# Finding the biaxial strain in the (0001) plane that gives HfSe2 (CdI2 type) the wanted band gap

Here's a search for the biaxial strain in the (0001) plane at which HfSe2 (CdI2 type) has a band gap of 0.186 eV (tolerance 0.010 eV). All runs are LDA, done in GPAW with local orbitals. Before these calculations, the structures had been relaxed with r2SCAN+D3(BJ), which is another method. We can only run at -0.75, 0, +0.75 and +1.5 %, which means the closest match among those is the best we can report.

At +0.75 %, the first calculation comes out at 0.367 eV. Too high. With only one point it isn't clear which way to move, so I tried +1.5 % next and got 0.386 eV.

Wrong direction. Going to the other side, at −0.75 %, gives 0.191 eV. This one is inside the tolerance, which ends the search.